Question: for which biaxial strain in the (0001) plane is the phonon-limited electron mobility at 300 K of Zn2TeS (P3m1) equal to 474 cm²/(V s), within 2 cm²/(V s)? I settle it with calculations at the PBEsol level in Quantum ESPRESSO 7.5. For the mobility, the bands were fitted to HSE06 in VASP, and the electron–phonon couplings come from a GGA in Quantum ESPRESSO. The settings available to me are -3, -2, -1 and 0 %, and nothing in between.

Starting at -3 %, I get 481 cm²/(V s).

Starting from the extreme setting gave a value that is too high, so I move inward to -2 %. The result is 475 cm²/(V s). That is within tolerance: -2 % gives 475 cm²/(V s). I made two runs to get here.